Goal: among 10 crystals of space group C2/m, one with a maximum zone-centre phonon frequency without LO shift of 579 cm⁻¹, within 20 cm⁻¹. The maximum zone-centre phonon frequency without LO shift is calculated per candidate with PET-OMat-S in UPET. Earlier calculations give the volume per atom for every candidate. These values are collected in the following table.

| candidate | volume per atom (Å³) |
|---|---|
| MgNiO2 | 9.52 |
| Na2TaNbP4 | 19.46 |
| Ba3MoO6 | 17.50 |
| Pb3Se2S | 29.02 |
| Tl2BiSbTe4 | 35.86 |
| MgNiPd2O4 | 11.55 |
| CrCo2CuO4 | 10.54 |
| Co2Cu4Ag | 12.48 |
| Mg4ZnPd | 18.64 |
| RbKLa2S4 | 30.33 |

For crystals of space group C2/m, earlier results link a larger volume per atom to a lower maximum zone-centre phonon frequency without LO shift in most cases. The choice of candidates follows this rule.

We start with Na2TaNbP4 and obtain a maximum zone-centre phonon frequency without LO shift of 332 cm⁻¹.

We need a higher value and therefore a smaller volume per atom. The next candidate, MgNiO2 (9.52 Å³), yields 574 cm⁻¹.

This crystal meets the target of 579 cm⁻¹, and the search stops here.